The search covers 12 crystals that contain sulfur, with the goal of an energy of the first bright exciton of 3.37 eV within 0.07 eV. One candidate at a time is calculated with HSE06+BSE, run in VASP 6.6.1. The crystal structures used here had been relaxed beforehand with HSE06+D3.

The table below gives the known mean atomic mass of every candidate.

```
candidate	mean atomic mass (u)
HfS2 (CdI2 type)	80.87
CS2 (Pnma)	25.38
SiS2 (P2_1/c)	30.74
H4CSN2 (P-42_1m)	9.51
CSO (R3m)	20.02
CS14 (R-3m)	30.72
AlS (P6_3/mmc)	29.52
H4CSN2 (Pnma)	9.51
H4CSN2 (P2_1/c)	9.51
CS2 (Pbcn)	25.38
CS2 (Cmce)	25.38
H4CSN2 (Pmc2_1)	9.51
```

Previous work on crystals that contain sulfur indicates that a higher mean atomic mass usually accompanies a lower energy of the first bright exciton. This relation helps decide which candidate to try next. For H4CSN2 (P2_1/c), the first candidate, the result is 4.66 eV. Since the last result is too high, CS14 is chosen next for its higher mean atomic mass of 30.72 u. The calculation gives 2.80 eV. To raise the value toward the target, we move to a lower mean atomic mass with CSO, whose mean atomic mass is 20.02 u. Its result is 4.90 eV. A straight line through the last two results puts the target at a mean atomic mass of about 27.82 u. Of the crystals left, AlS comes nearest (29.52 u), and it gives 2.80 eV. Since the last result is too low, CS2 (Pnma) is chosen next for its lower mean atomic mass of 25.38 u. The calculation gives 3.43 eV. That value is close enough to the target of 3.37 eV, so this crystal is the one sought.